This entry determines, by calculations with PBE in CP2K, the thickness of a film with (11-20) faces that brings the surface energy of TiSiC2 (R3m) to 1.932 J/m² within 0.002 J/m². Results can be obtained at 4.8, 6.4, 8 and 9.6 Å and at no other setting.

The initial run is made at 9.6 Å and gives 1.893 J/m².

The search began at the end of the range. That first value was too low. So the remaining settings all lie on one side. Next comes 8 Å, which gives 1.933 J/m².

This falls within the tolerance of the target, so the search ends.